### Selecting a crystal with a prescribed net spin moment per atom from crystals of space group R-3m that contain carbon

The task is to identify which of 11 crystals of space group R-3m that contain carbon reaches a net spin moment per atom of 0.68 μB within 0.10 μB. Calculations with PBE+U in VASP 6.6.1 treat one candidate at a time. Earlier calculations give the volume per atom of each candidate, listed in the following table.

| candidate | volume per atom (Å³) |
|---|---|
| Eu3Pt7C2 | 17.4 |
| Eu5Co2C6 | 17.6 |
| Eu4Fe3C6 | 14.4 |
| Gd2Ga2Rh15C3 | 15.0 |
| Gd2Co17C3 | 11.8 |
| EuFe6Co6C6 | 9.7 |
| GdRu12C6 | 12.2 |
| Gd5Mn2C6 | 15.4 |
| Gd2Ga2Fe15C3 | 12.5 |
| SrMnC2O6 | 12.7 |
| EuCo12C6 | 9.7 |

Among crystals of space group R-3m that contain carbon, a larger volume per atom mostly goes with a larger net spin moment per atom, according to earlier results. The search makes use of this. For Eu4Fe3C6, the first candidate, the calculation gives 1.97 μB. The result lies above the target. The search therefore moves to Gd2Co17C3, whose volume per atom is smaller at 11.8 Å³, and obtains 0.27 μB. A straight line through the previous two results reaches the target at a volume per atom of about 12.4 Å³. Calculating Gd2Ga2Fe15C3, the closest remaining candidate at 12.5 Å³, gives 0.72 μB. This crystal matches the target 0.68 μB, so the search stops here after three runs.